Which of these 11 crystals of two elements has a mean nearest-neighbour distance of 2.3730 Å, within 0.0400 Å? We calculate the mean nearest-neighbour distance with PBE in VASP, one candidate at a time. Here are the candidates together with their known mean atomic mass.

```
candidate	structure	mean atomic mass (u)
HfSi	zinc blende	103
NiRu	CsCl type	80
GaF3	R-3c	32
BiCl3	ReO3 type	79
CaC2	C2/c	21
CdAu	WC type	155
SiGe2	fluorite	58
GaSb	wurtzite	96
Si5Ge3	Cmm2	45
CrSb2	Pnnm	99
In3Sn	Cmmm	116
```

Earlier results for crystals of two elements show that those with a higher mean atomic mass mostly have a larger mean nearest-neighbour distance. We use this to guide the choice.

We start with GaF3. Its mean nearest-neighbour distance is 1.9239 Å.

Too low. We therefore choose BiCl3, with a higher mean atomic mass of 79 u, and obtain 2.7155 Å.

The linear estimate gives a mean atomic mass of about 59 u. The nearest candidate left is SiGe2, whose mean atomic mass is 58 u, and its result is 2.6924 Å.

Too high. We therefore choose Si5Ge3, with a lower mean atomic mass of 45 u, and obtain 2.3949 Å.

This crystal is the one we were looking for, since its result lies within the tolerance of the target.